Task: among 12 phosphorus-doped crystals that contain sulfur, find one with a change in volume per atom of −0.7 % to within 0.1 %. Candidates are calculated one after another with r2SCAN+D3(BJ)-ATM in the unnamed plane-wave code.

Below is the distance to the site's neighbours per candidate, as found in earlier calculations.

| candidate | crystal structure | defect | mean distance to neighbours (Å) |
|---|---|---|---|
| WSeS | P3m1 | P-doped, cell of 48 atoms | 2.4242 |
| SnSeS | P-3m1 | P-doped, −0.8% biaxial strain in the (0001) plane, cell of 24 atoms | 2.6345 |
| Zn6TeSe3S2 | P2 | P-doped, cell of 24 atoms | 2.3396 |
| ZrMoS4 | P-6m2 | P-doped, −1.6% biaxial strain in the (0001) plane, cell of 24 atoms | 2.5875 |
| WMo3S8 | Pmm2 | P-doped, cell of 24 atoms | 2.4097 |
| ZrSn2SeS5 | P3m1 | P-doped, cell of 36 atoms | 2.6211 |
| MoSeS | R3m | P-doped, −3% biaxial strain in the (0001) plane, cell of 36 atoms | 2.3849 |
| Hf2TeSe2S | P3m1 | P-doped, cell of 24 atoms | 2.5301 |
| Nb3S4 | P6_3/m | P-doped, cell of 28 atoms | 2.5346 |
| WMo3SeS7 | P3m1 | P-doped, cell of 48 atoms | 2.4125 |
| PdSeS | Pca2_1 | P-doped, cell of 24 atoms | 2.3199 |
| W2SeS3 | P3m1 | P-doped, cell of 24 atoms | 2.4188 |

The choice is guided by earlier results for phosphorus-doped crystals that contain sulfur, where a larger distance to the site's neighbours mostly came with a larger change in volume per atom. We started with P-doped Zn6TeSe3S2. Its change in volume per atom comes out at −1.4 %. Too low, so we chose P-doped WMo3S8, with a larger distance to the site's neighbours of 2.4097 Å. It gives −1.0 %. That falls short. Trying a larger distance to the site's neighbours with P-doped WSeS (2.4242 Å) gives −0.4 %. Since the value exceeds the target, the next candidate is P-doped WMo3SeS7, whose distance to the site's neighbours is smaller at 2.4125 Å. Its result is −0.5 %. Wrapping up the search here. None of the candidates we haven't tried has a distance to the site's neighbours between 2.4097 Å and 2.4125 Å, which is where the results so far and the guiding rule say the wanted crystal should be. P-doped WMo3SeS7 came closest with −0.5 %.